A search among films with (10-10) faces for a given surface energy

The target is a surface energy of 1.935 J/m², within 0.080 J/m², among 13 films with (10-10) faces. We evaluate the candidates singly with PBE in GPAW.

From earlier calculations, the mean nearest-neighbour distance of each candidate is known:

```
candidate        crystal structure    film  mean nearest-neighbour distance (Å)
NbMnAs2(10-10)               P-3m1   6.2 Å                                 2.51
WSiC2(10-10)                P6_3mc  10.8 Å                                 1.90
CuSe(10-10)              NiAs type   6.7 Å                                 2.52
Hg2SeS(10-10)               P6_3mc  11.3 Å                                 2.56
AlCu(10-10)                   R-3m   5.6 Å                                 2.51
TiTa2C3(10-10)               P-3m1  10.9 Å                                 2.09
ScAl3O6(10-10)               P-3m1   8.2 Å                                 1.86
BN(10-10)                 wurtzite  13.3 Å                                 1.52
Co2Rh(10-10)             CdI2 type   6.8 Å                                 2.44
Sc2AlN3(10-10)               P-3m1   5.4 Å                                 1.95
PtTe2(10-10)             CdI2 type  10.5 Å                                 2.67
GaSn(10-10)              NiAs type  15.3 Å                                 2.82
KAlMo2O8(10-10)              P-3m1   4.9 Å                                 1.80
```

Earlier results for films with (10-10) faces show that those with a larger mean nearest-neighbour distance mostly have a lower surface energy. This guides the choice of candidates.

1. The search starts with CuSe(10-10) and yields 0.346 J/m².
2. Too low. The next candidate, ScAl3O6(10-10), has a smaller mean nearest-neighbour distance (1.86 Å) and yields 1.083 J/m².
3. The result falls short of the target. We therefore pick BN(10-10), whose mean nearest-neighbour distance is smaller at 1.52 Å, and obtain 1.953 J/m².

The search therefore ends with this crystal after three runs.